This search looks for the strain along [100] under uniaxial stress at which the volume per atom of Zn3SeS2 (Cm) comes to 20.51 Å³, within 0.01 Å³, using PET-MAD-S 1.6 in UPET. Only the settings -2.4, -1.6, -0.8 and 0 % are available for runs.

Starting at −0.8 %, the calculation gives 20.58 Å³.

Because stretching a crystal usually gives it more volume, a result that is too high points to −1.6 % as the next setting. That run gives 20.51 Å³. With the result inside the tolerance around the target of 20.51 Å³, the search finishes after two runs.